At which biaxial strain in the (001) plane does the volume per atom of Ba2ZrTiO6 (P4mm) come to 14.700 Å³, within 0.030 Å³? Runs with PBE in VASP 6.6.1 were made to find out. No runs were possible between or beyond the listed settings, which were -2, -1, 0, +1 and +2 %.

At 0 %, the first run gave 14.342 Å³. Because stretching a crystal usually gives it more volume and the value so far was too low, the setting +1 % was tried next. It gave 14.514 Å³. A straight line through the last two runs reached the target at about +2.1 %. The nearest setting available, +2 %, gave 14.695 Å³. This was within the tolerance, and the search ended after three runs.